Among 12 crystals that contain indium, the goal is a maximum zone-centre phonon frequency without LO shift of 295.6 cm⁻¹, within 20.0 cm⁻¹. Candidates are calculated individually with PET-OMat-S using UPET 0.3.1. Earlier calculations give the bulk modulus for every candidate, listed below.

\begin{tabular}{lrr}
\hline
candidate & structure & bulk modulus (GPa) \\
\hline
Mn3In2Re3C2 & Pmmm & 152 \\
AlIn7P8 & P-42m & 61 \\
Zr4In2CN & P-3m1 & 115 \\
YSc3InN5 & R3m & 178 \\
Ga2InSb3 & Imm2 & 41 \\
InAgSn & Cm & 47 \\
Ga3InSb2N6 & P31m & 102 \\
Al2In3Sb4As & R3m & 42 \\
InAu2BiSb2 & R3m & 60 \\
AlGaIn2Sb4 & P3m1 & 40 \\
BaSrIn4Bi4 & P-3m1 & 29 \\
Al4In4Sb5As3 & P3m1 & 46 \\
\hline
\end{tabular}

Earlier results for crystals that contain indium suggest that a higher bulk modulus usually goes with a higher maximum zone-centre phonon frequency without LO shift, and we use that to guide the choice.

First up is AlIn7P8, and its maximum zone-centre phonon frequency without LO shift is 394.7 cm⁻¹.

That is too high, so the next candidate should have a lower bulk modulus: AlGaIn2Sb4, with 40 GPa. It gives 292.9 cm⁻¹.

That is within tolerance, so this crystal is the answer to the search.